A search among films with (11-20) faces for a given surface energy

We search 11 films with (11-20) faces for a surface energy of 2.2 J/m². The tolerance is 0.1 J/m². Candidates are calculated one after the other with PBE in VASP 6.6.1.

Earlier calculations provide the following values of mean nearest-neighbour distance.

```
candidate        crystal structure   film  mean nearest-neighbour distance (Å)
PtAs2(11-20)             CdI2 type  3.6 Å                                 2.47
NiAuSb2(11-20)               P-3m1  8.4 Å                                 2.59
ZrHfC2(11-20)                 R-3m  6.6 Å                                 2.17
Ca3Se2S(11-20)               P-6m2  6.1 Å                                 2.77
MgCd4Se5(11-20)                R3m  8.7 Å                                 2.61
TaSiC2(11-20)               P6_3mc  6.4 Å                                 1.89
CdSnSb2(11-20)                 R3m  4.7 Å                                 2.79
TaVC(11-20)                   P3m1  7.6 Å                                 2.03
CoRh(11-20)                   R-3m  4.0 Å                                 2.43
ZrWC(11-20)                   P3m1  6.3 Å                                 2.11
Ga3Sb2As(11-20)               P3m1  4.3 Å                                 2.54
```

Earlier results for films with (11-20) faces show that a larger mean nearest-neighbour distance mostly goes with a lower surface energy. This guides the choice.

1. The search begins with MgCd4Se5(11-20), which gives 0.3 J/m².
2. Since the value is too low, we try ZrHfC2(11-20). Its mean nearest-neighbour distance of 2.17 Å is smaller. The result is 3.3 J/m².
3. Linear estimate: a mean nearest-neighbour distance of about 2.33 Å. Nearest remaining candidate: CoRh(11-20), at 2.43 Å. Result: 2.2 J/m².

This is the crystal sought. In total, three runs were made.